The goal is to find, among 15 crystals that contain sulfur, a crystal with a band gap of 3.3 eV. A deviation of 0.1 eV is accepted. The band gap of each candidate is computed separately with DD-RSH-CAM in VASP 6.6.1. The crystal structures were relaxed beforehand with HSE06. Each candidate's mean atomic mass is already known. The table below shows these values.

| candidate | mean atomic mass (u) |
|---|---|
| HfS2 (Pca2_1) | 80.87 |
| Ca2Mg4Se3S3 (P2/m) | 42.54 |
| Mg2TeS (Cm) | 52.07 |
| TiPbS3 (P4mm) | 70.25 |
| Mg2ScCuS4 (Amm2) | 35.67 |
| AlAgS2 (I-42d) | 49.74 |
| CdS (wurtzite) | 72.23 |
| MgCdS2 (P-4m2) | 50.21 |
| GeS2 (I-42d) | 45.58 |
| SrMnSO6 (P312) | 30.07 |
| Zn2SeS (P-4m2) | 60.45 |
| MgS (wurtzite) | 28.18 |
| CaMg2S3 (P-3m1) | 30.81 |
| Mg2Cd3S5 (I-4m2) | 54.61 |
| Mg2ScCuS4 (I-42m) | 35.67 |

Earlier results for crystals that contain sulfur show that those with a higher mean atomic mass mostly have a smaller band gap. This trend guides the choice of candidates. Candidate one is MgCdS2. Its calculated band gap is 3.9 eV. The result exceeds the target. So we choose Zn2SeS, whose mean atomic mass is higher at 60.45 u. Its result is 3.3 eV. This is the crystal that was looked for. No further candidates need to be checked.